PBEsol calculations in VASP are used to find, among 9 crystals that contain yttrium, one with a density of states near the Fermi level of 0.372 states/eV per atom. A result within 0.030 states/eV per atom counts as a match. Candidates are calculated one by one.

Earlier calculations give the mean nearest-neighbour distance of each candidate. They are listed below.

```
candidate  structure  mean nearest-neighbour distance (Å)
Y3InN          Pm-3m                               2.5770
Y2PCl2F         Pmmm                               2.5389
YFe5          P6/mmm                               2.4707
LaYB4C4         P4/m                               1.7690
ErYZnCd        F-43m                               3.1292
YSc4N5        I4/mmm                               2.2130
YZrAg6          R-3m                               2.8374
YIr        CsCl type                               2.9304
CaYPS         P4/mmm                               2.8028
```

For crystals that contain yttrium, the mean nearest-neighbour distance and the density of states near the Fermi level mostly rise together. Earlier results show this. The choice of the next candidate follows it.

First candidate: Y2PCl2F, with a density of states near the Fermi level of 0.205 states/eV per atom.

Too low. Y3InN is chosen next for its larger mean nearest-neighbour distance of 2.5770 Å. The result is 0.385 states/eV per atom.

The crystal meets the target. No further candidates are needed.